We look for the biaxial strain in the (110) plane that gives Sn (diamond) a mean nearest-neighbour distance of 2.828 Å, within 0.002 Å, using r2SCAN calculations in the unnamed code. You may choose from -1, -0.5, 0, +0.5 and +1 %, and no other settings are possible.

At +0.5 %, the first run gives 2.847 Å. So far the result is too high, and it is known that stretching a crystal usually moves its atoms apart. The search therefore continues with -0.5 % and obtains 2.834 Å. Drawing a straight line through the last two results gives an estimate of about -0.96 %. We run at -1 %, the nearest available setting, and get 2.825 Å. In the end, neither -1 % nor -0.5 % gives a result within the tolerance, although 2.828 Å lies between their results and the two settings are neighbours. The closer one is -1 %, at 2.825 Å. A straight line through both results hits the target near -0.83 %.